CsC8 (P6/mmm): finding the thickness of a film with (10-10) faces that gives a chosen work function

Which thickness of a film with (10-10) faces brings the work function of CsC8 (P6/mmm) to 2.879 eV, within 0.007 eV? Calculations with PBEsol, carried out in Quantum ESPRESSO 7.5, settle this. The settings open to calculation are 4.3, 8.6, 12.9 and 17.2 Å.

At 4.3 Å, the calculation yields 4.198 eV. With the first run at the edge of the range and its value too high, one side of the range is closed. The next run is at 12.9 Å. Its value is 2.882 eV. This meets the target of 2.879 eV within the tolerance. The search stops after two runs.